Using PBE in GPAW, we calculate the ionisation energy of 10 films with (10-10) faces one by one until a value of 5.326 eV, within 0.070 eV, is found. The crystal structures had been relaxed with PBEsol before these calculations. Values of band gap for all candidates, known from earlier calculations, are collected in the table below.

```json
[
  {"candidate": "GaAs(10-10)", "crystal structure": "wurtzite", "film": "13.8 Å", "band gap (eV)": 0.933},
  {"candidate": "CdTe(10-10)", "crystal structure": "wurtzite", "film": "7.9 Å", "band gap (eV)": 1.513},
  {"candidate": "Al6SeC3S2(10-10)", "crystal structure": "–", "film": "10 Å, Al at the surface", "band gap (eV)": 1.569},
  {"candidate": "ScGa2InO6(10-10)", "crystal structure": "P-3m1", "film": "8.6 Å", "band gap (eV)": 1.881},
  {"candidate": "BN(10-10)", "crystal structure": "wurtzite", "film": "13.2 Å", "band gap (eV)": 3.844},
  {"candidate": "GaN(10-10)", "crystal structure": "–", "film": "8 Å, Ga at the surface", "band gap (eV)": 1.723},
  {"candidate": "Cd3Se2S(10-10)", "crystal structure": "–", "film": "11 Å, S at the surface", "band gap (eV)": 1.340},
  {"candidate": "Al3In3SbAs3P2(10-10)", "crystal structure": "P31m", "film": "12.4 Å", "band gap (eV)": 1.163},
  {"candidate": "K2HfSb2S6(10-10)", "crystal structure": "P-3", "film": "11.7 Å", "band gap (eV)": 1.526},
  {"candidate": "Ga3As2P(10-10)", "crystal structure": "P6_3mc", "film": "3.4 Å", "band gap (eV)": 1.846}
]
```

The choice of candidates follows a trend from earlier results for films with (10-10) faces: a larger band gap mostly comes with a higher ionisation energy.

1. BN(10-10) is calculated first and gives an ionisation energy of 6.439 eV.
2. To lower the result, we select ScGa2InO6(10-10), with a smaller band gap of 1.881 eV. Its value is 6.418 eV.
3. The value is too high. We therefore turn to GaAs(10-10), whose band gap is smaller at 0.933 eV, and obtain 4.852 eV.
4. From the last two results, a linear estimate suggests a band gap of about 1.220 eV. Among the remaining crystals, Al3In3SbAs3P2(10-10) (1.163 eV) is closest, and its value is 4.968 eV.
5. Linear estimation from the last two results points to a band gap of about 1.873 eV. We take Ga3As2P(10-10), whose band gap of 1.846 eV is the closest available, and obtain 5.284 eV.

This matches the target of 5.326 eV, so the search ends with this crystal.